Searching among crystals that contain tungsten for a crystal with a chosen formation energy

Calculations at the LDA level in SIESTA are used here to find, one by one, which of 11 crystals that contain tungsten has a formation energy of -2.1469 eV/atom, within 0.0300 eV/atom. Earlier calculations already provide mean nearest-neighbour distance for all candidates, summarised in this table.

| candidate | structure | mean nearest-neighbour distance (Å) |
|---|---|---|
| CrWO6 | P4cc | 1.7269 |
| WMoSe4 | Pm | 2.5401 |
| Ta2WB6 | R-3m | 1.9551 |
| W2Sn2Se7S | Pm | 2.5455 |
| Nb2W2TeSe4S3 | Cm | 2.4758 |
| WGeSe4 | P2/m | 2.5312 |
| ReW2MoSe8 | Pm | 2.5346 |
| Pt3WSe7S | P3m1 | 2.5017 |
| TaW | R-3m | 2.7361 |
| WMoTe2S2 | Pm | 2.5081 |
| CuWSe4 | P2/m | 2.4632 |

Among crystals that contain tungsten, a larger mean nearest-neighbour distance has mostly gone with a higher formation energy in earlier results, and the choice here follows this.

The search begins with ReW2MoSe8, which gives -0.4363 eV/atom. Too high. Next is CrWO6, whose mean nearest-neighbour distance of 1.7269 Å is smaller, with a result of -2.1586 eV/atom. That matches -2.1469 eV/atom closely enough, so the search stops after two runs.